## Tuning the volume per atom of CsHgBr3 (cubic perovskite) by strain along [111] under uniaxial stress

This search looks for the strain along [111] under uniaxial stress that gives CsHgBr3 (cubic perovskite) a volume per atom of 35.000 Å³, with a tolerance of 0.020 Å³. All runs use r2SCAN in VASP. The available settings are limited to -3, -2, -1 and 0 %.

The first run, at 0 %, gives 35.304 Å³. It is known that stretching a crystal usually gives it more volume. The value so far being too high, -2 % was chosen next and gave 35.100 Å³. By a straight line through the two latest values, the target lies at about -3.0 %. At -3 %, the nearest setting, the result is 34.998 Å³. With 34.998 Å³ at -3 %, the target of 35.000 Å³ is met after three runs.